## Selection of a crystal by band gap from crystals of four elements

Among 10 crystals of four elements, a crystal with a band gap of 1.765 eV, within 0.200 eV, was sought. Candidates were calculated one after another with HSE06@PBE in GPAW. Structural relaxation had been carried out earlier with a different method, PBE+D3(BJ).

The known values of mean atomic mass for the candidates were:

```
candidate     structure  mean atomic mass (u)
AgSO3F             C2/m                 34.49
LiYH2F2             R3m                 22.64
In2Sb2Te3Se3         Cm                109.29
Sb2TeSeS           P2/m                 96.43
WMo3Te2Se6           Pm                100.06
AgAsNF              R3m                 53.95
Mg4Pb2I11Br          Pm                110.41
W3MoTe2Se6         Pmm2                114.71
Zr2HfSe2S4           Cm                 71.90
LaBiI2O2           P4mm                105.61
```

In earlier results for crystals of four elements, those with a higher mean atomic mass had mostly shown a smaller band gap. The candidates were selected on this basis.

The first candidate was W3MoTe2Se6, with a band gap of 1.157 eV.

The result fell short of the target, and WMo3Te2Se6, whose mean atomic mass was 100.06 u, was chosen for its lower mean atomic mass. It gave 1.182 eV.

Since the value was below the target, the search moved to a lower mean atomic mass with Sb2TeSeS, at 96.43 u, which gave 0.751 eV.

Against the rule of thumb, the result for Sb2TeSeS lay further from the target than before. The mean atomic mass thus did not account for everything, and the search proceeded. A result that low called for a lower mean atomic mass. The next candidate, Zr2HfSe2S4, with a mean atomic mass of 71.90 u, gave 1.367 eV.

Following a straight line through the two latest results, the target lay at a mean atomic mass of about 56.05 u. AgAsNF, at 53.95 u, was the nearest of those left and gave 1.746 eV.

After five runs, AgAsNF was found to meet the target of 1.765 eV, with 1.746 eV.